Finding a target minimum direct gap among crystals of space group P-3m1

Question for this entry: which of the 9 crystals of space group P-3m1 reaches a minimum direct gap of 5.14 eV (within 0.03 eV)? Each candidate gets its own r2SCAN+D4 calculation in VASP. The crystal structures had been relaxed with PBE+D3(BJ) before these calculations. Candidates with their mean atomic mass, known in advance:

```
candidate,mean atomic mass (u)
ZnAl2SiO6,24.3
MgH2O2,11.7
In2SeS,85.2
In2S3,65.2
Al2Se3,58.2
Sb2S3,67.9
Cd3SeS2,80.1
Ga2TeSe,86.5
GaInS2,62.2
```

I go by a trend among crystals of space group P-3m1: a higher mean atomic mass usually comes with a smaller minimum direct gap.

1. Candidate 1 is ZnAl2SiO6. Result: 1.12 eV.
2. That falls short, so I went to a lower mean atomic mass with MgH2O2 (11.7 u): 5.14 eV.

This is within tolerance, so the search ends here after two runs.